We searched for the pressure that brought the change in volume per atom of Li2TaNbO6 (R-3) to -2.435 %, within 0.200 %, using PBEsol calculations in VASP. Only the settings 2, 4, 6 and 8 GPa were accessible to the calculations.

At 8 GPa, the first calculation gave -4.787 %. The opening run sat at one end of the range of settings, and its result was too low. That left settings on one side only, and the run at 6 GPa that followed gave -3.699 %.

A straight line through the last two runs reached the target at about 3.7 GPa. The nearest available setting was 4 GPa, which gave -2.547 %. The value fell within the tolerance around the target of -2.435 %, which ended the search.